## BSb (single layer) and the biaxial strain in its plane needed for a target band gap

We look for the biaxial strain in its plane that brings the band gap of BSb (single layer) to 0.403 eV, within 0.005 eV, using PBE calculations in the unnamed plane-wave code. Each candidate setting must come from this list: 0, +1.2, +2.4 and +3.6 %.

Starting at 0 %, we get 0.310 eV.

No setting lies past the first one, and that first run gives a value that is too low. The search therefore turns to the remaining side and tries +1.2 %, which produces 0.344 eV.

A straight line through the last two runs reaches the target at about +3.3 %. The nearest available setting is +3.6 %, and it gives 0.404 eV.

The value falls inside the tolerance around the target, which ends the search after three runs.